# Which of the sulfur-doped crystals has the wanted maximum gap near the Fermi level

The aim is to find, among 8 sulfur-doped crystals, one with a maximum gap near the Fermi level of 1.21 eV, within 0.08 eV. Candidates are calculated one by one with r2SCAN+rVV10 in the unnamed code.

The table lists the change in volume per atom of each candidate, taken from earlier calculations.

```
candidate	crystal structure	defect	change in volume (%)
BaTiO3	Amm2	S-doped, cell of 40 atoms	4.09
Sr2NbAlO6	Fm-3m	S-doped, cell of 40 atoms	3.76
CuBSe2	I-42d	S-doped, cell of 32 atoms	-1.12
BaCd2P2	P-3m1	S-doped, cell of 30 atoms	0.45
Ca2SiO4	I4/mmm	S-doped, cell of 35 atoms	6.02
Zn3Al2Se6	R3	S-doped, cell of 44 atoms	-0.72
GeBi2Te4	R-3m	S-doped, cell of 28 atoms	-1.39
CdTe	wurtzite	S-doped, cell of 36 atoms	-1.75
```

In earlier results for sulfur-doped crystals, change in volume per atom and maximum gap near the Fermi level mostly rise together. A candidate with a larger change in volume per atom is therefore expected to have a larger maximum gap near the Fermi level.

Starting with S-doped Sr2NbAlO6 gives 2.92 eV. Above the target. S-doped CuBSe2 has a smaller change in volume per atom, -1.12 %, and gives 1.65 eV. Since the value is too high, S-doped CdTe is tried next for its smaller change in volume per atom of -1.75 %. It gives 1.16 eV. The result lies within the tolerance, so this is the crystal being sought.